Which of 15 crystals that contain chlorine has an effective electron mass of 0.19 mₑ, within 0.03 mₑ? The effective electron mass is calculated for one candidate at a time with PBE in VASP. For each candidate, the table lists the band gap obtained in earlier calculations.

```
candidate        structure  band gap (eV)
InTl2AgCl6           P-3m1           2.79
Cd4P6ICl                C2           1.09
LiCuCl2             P4/mmm           0.47
Cu6Br5Cl              P31m           0.48
Cd3HgSb4S8Cl4           Pm           1.46
Cs2Ge2I3Cl3          P-4m2           0.77
Li10PNCl4               Pm           1.25
Na2CuBr2Cl            P3m1           1.37
CsAgCl2               Cmcm           2.34
CsSrI2Cl            P4/mmm           3.86
NaLiCl2             P4/mmm           5.43
CuCl           zinc blende           0.53
Rb2SnBr3Cl3           Fmm2           1.68
ScAlBr2Cl4             P-1           2.07
Cs3ICl2              P-6m2           3.69
```

The choice of candidates is guided by a trend seen in earlier results for crystals that contain chlorine: where the band gap is larger, the effective electron mass is mostly larger as well.

1. Candidate 1 is Cs3ICl2, giving 0.41 mₑ.
2. The value is too high, so the search turns to a smaller band gap: CsAgCl2, at 2.34 eV, gives 0.40 mₑ.
3. The result lies above the target, which points to a smaller band gap. The next candidate is Li10PNCl4, with 1.25 eV, and it gives 0.44 mₑ.
4. The rule of thumb fails for Li10PNCl4, whose result moved away from the target. The band gap is not all that counts, and further candidates are tried. Because the last result exceeds the target, Cu6Br5Cl is taken next for its smaller band gap of 0.48 eV. Its result is 0.15 mₑ.
5. The straight line through the two latest results reaches the target at a band gap near 0.59 eV, so CuCl, at 0.53 eV the nearest remaining choice, is calculated next. It gives 0.22 mₑ.

That is within the tolerance, so this is the crystal the search was meant to find.